The aim was an effective hole mass of 1.448 mₑ for NaLuTi2O6 (Amm2), to within 0.006 mₑ, by adjusting the pressure. The calculations used r2SCAN+rVV10 in VASP 6.6.1. The geometries used here come from an earlier relaxation with PBE. The available settings are limited to 0, 2.5, 5 and 7.5 GPa, so the answer has to be taken from among these.

At 7.5 GPa, the calculation gives 1.374 mₑ. With the first run at the end of the available range giving a value that is too low, all remaining settings lie on one side of it. Of these, 2.5 GPa is tried next and gives 1.450 mₑ. The result is within the tolerance, which ends the search after two runs.